We determine the biaxial strain in the (001) plane at which SiGeSn2O8 (Pmmm) has an in-plane stress of -6.2 GPa. The tolerance is 0.6 GPa. Calculations use PBEsol as implemented in Quantum ESPRESSO. Calculations are available only at -1, -0.5, +0.5 and +1 %.

Our first run uses +1 % and returns 5.7 GPa.
The current result is too high. It is known that more stretching needs more tensile stress. This points to +0.5 %, which yields 2.9 GPa.
A linear estimate places the target near -1.12 %. The closest available setting is -1 %. The run gives -6.3 GPa.
With this result inside the tolerance, the search stops.